# Searching crystals of space group Fd-3m for a given volume per atom

The question is which of 9 crystals of space group Fd-3m has a volume per atom of 16.71 Å³, within 0.20 Å³. To answer it, the volume per atom is calculated with PBEsol in VASP, one candidate after the other.

The known values of the mean atomic mass for all candidates are as follows.

\begin{tabular}{lr}
\hline
candidate & mean atomic mass (u) \\
\hline
WS2 & 83 \\
TiTe2 & 101 \\
Nb2CN & 53 \\
KOs2O6 & 57 \\
La2Pt2O7 & 71 \\
Si2Bi2O7 & 53 \\
Ti2C & 36 \\
GaH3 & 18 \\
Ti2Bi2O7 & 57 \\
\hline
\end{tabular}

Within crystals of space group Fd-3m, those with a higher mean atomic mass have mostly shown a larger volume per atom in earlier results, and this guides the search.

The search begins with Si2Bi2O7. Its volume per atom is 10.95 Å³. To bring the value up, the search moves to a higher mean atomic mass. With 83 u, WS2 is chosen, and it gives 16.79 Å³. With this result, the search has found its crystal after two runs.